# Which of the crystals of space group Pmm2 has the formation energy we need

The question for this entry: which of 11 crystals of space group Pmm2 has a formation energy of -3.0361 eV/atom, within 0.1000 eV/atom? We calculate the formation energy with r2SCAN in the unnamed code, one candidate at a time.

Before starting, it helps to have the mean nearest-neighbour distance of each candidate at hand. These values come from earlier calculations:

```
candidate,mean nearest-neighbour distance (Å)
TaMoCN,2.2063
HfTi2WSi4,2.6271
Al3In3Sb5As,2.6798
In3Ni2Cu2Sn,2.5757
CdAg5Sn2,2.9533
BaSrTiSnO6,2.1167
TaWCN,2.2102
Sr2TaBiO6,2.0899
BaTi2PbO6,2.0302
Ba2SrZr3O9,2.2479
Hf2Ti5NbSi8,2.5958
```

Earlier results for crystals of space group Pmm2 show that those with a larger mean nearest-neighbour distance mostly have a higher formation energy. We use this to guide the choice among the candidates.

We start with Sr2TaBiO6, which gives -2.6154 eV/atom. To bring the value down we choose a smaller mean nearest-neighbour distance: BaTi2PbO6 has 2.0302 Å and gives -2.9765 eV/atom. The result lies within the tolerance, so this crystal is the one we wanted.